## Finding the biaxial strain in the (0001) plane that gives Mg3TeSe2 (P3m1) a chosen in-plane stress

Problem: find the biaxial strain in the (0001) plane for which the calculated in-plane stress of Mg3TeSe2 (P3m1) lies within 0.1 GPa of 0.9 GPa. Method: WC, in SIESTA. Only the following settings are available for runs: -1.5, -0.75, +0.75 and +1.5 %.

The first run, at +0.75 %, gives 0.5 GPa. At this stage the value is too low. Physics helps with the next step: more stretching needs more tensile stress. We therefore choose +1.5 %, which gives 0.9 GPa. We have reached the target of 0.9 GPa within the tolerance, which ends the search.